Determination of the biaxial strain in the (0001) plane that yields a prescribed mean nearest-neighbour distance in Ti6AlSiC4 (P-6m2)

Calculations with r2SCAN in the unnamed plane-wave code are used to find the biaxial strain in the (0001) plane for which Ti6AlSiC4 (P-6m2) attains a mean nearest-neighbour distance of 2.235 Å, to within 0.001 Å. The settings considered here are restricted to 0, +1, +2 and +3 %.

The search is begun at +1 %, where 2.225 Å is found.

It is known that stretching a crystal usually moves its atoms apart. With the current value too low, the calculation was therefore repeated at +2 %, which yielded 2.235 Å.

This lies within the tolerance, and the search was concluded after two runs.